# Screening elemental crystals for a target product of resistivity and mean free path

This search aims to find which of 10 elemental crystals reaches a product of resistivity and mean free path of 12.062 ×10⁻¹⁶ Ω m², to within 0.200 ×10⁻¹⁶ Ω m². The calculations use PBE+D3(BJ) in VASP 6.6.1, one crystal after another. What earlier calculations tell us about the Fermi velocity of the candidates is summarised in this table.

```
candidate,mean Fermi velocity (×10⁵ m/s)
Tl (fcc),10.6
Sn (bcc),14.9
Sn (I4_1/amd),12.8
K (bcc),8.4
Cu (fcc),11.0
Ag (fcc),14.2
Tl (bcc),12.5
Sn (fcc),15.0
Sn (hcp),12.6
Ca (fcc),3.6
```

The choice is guided by a trend seen in earlier results for elemental crystals: those with a higher Fermi velocity mostly have a smaller product of resistivity and mean free path. The calculation begins with Sn (I4_1/amd) and returns 8.293 ×10⁻¹⁶ Ω m². The result falls short, which calls for a crystal with a lower Fermi velocity. The choice falls on Cu, at 11.0 ×10⁵ m/s, and the calculation gives 6.539 ×10⁻¹⁶ Ω m². With Cu, the value went the wrong way, which shows that the Fermi velocity is not the only thing that matters. Even so, the search carries on. Since the value is below the target, the search moves to a crystal with a lower Fermi velocity, namely Ca (3.6 ×10⁵ m/s), which gives 11.977 ×10⁻¹⁶ Ω m². That falls inside the tolerance, so this is the crystal the search set out to find.